A target elastic constant C44 among crystals of space group P312 that contain oxygen

The question here is which of 10 crystals of space group P312 that contain oxygen has an elastic constant C44 of 34 GPa, within 1 GPa. The elastic constant C44 is calculated with PBE in VASP, one candidate at a time. The table below lists the formation energy of each candidate, taken from earlier calculations.

| candidate | formation energy (eV/atom) |
|---|---|
| LiPtClO6 | -0.177 |
| TaPbAsO6 | -1.866 |
| SrNbAsO6 | -2.289 |
| LiPdClO6 | -0.118 |
| KAuSeO6 | -0.595 |
| CaNbAsO6 | -2.273 |
| LiNiIO6 | -0.754 |
| BaNbAsO6 | -2.291 |
| CdMoSnO6 | -1.584 |
| NbPbAsO6 | -1.804 |

In earlier results for crystals of space group P312 that contain oxygen, the elastic constant C44 was mostly lower when the formation energy was higher. The next candidate is chosen with this in mind. Starting with KAuSeO6, we obtain 14 GPa. The value lies below the target. The next candidate, TaPbAsO6, has a lower formation energy of -1.866 eV/atom and yields 35 GPa. This is the crystal we were looking for, and the search ends here.